**Tuning the volume per atom of LaV2AgO6 (P4/mmm) through the pressure**

The volume per atom of LaV2AgO6 (P4/mmm) should come to 11.52 Å³, within 0.02 Å³. Runs with PET-OMat-S in UPET search for the pressure that gives it. Settings are limited to 0, 2, 4 and 8 GPa.

A first run at 0 GPa yields 11.78 Å³.

Pressure lowers the volume per atom. With the current value too high, the next setting is 2 GPa, which yields 11.65 Å³.

A straight line through the two latest runs hits the target at about 4.0 GPa. At 4 GPa, the nearest available setting, the result is 11.52 Å³.

The result is within tolerance, which ends the search after three runs.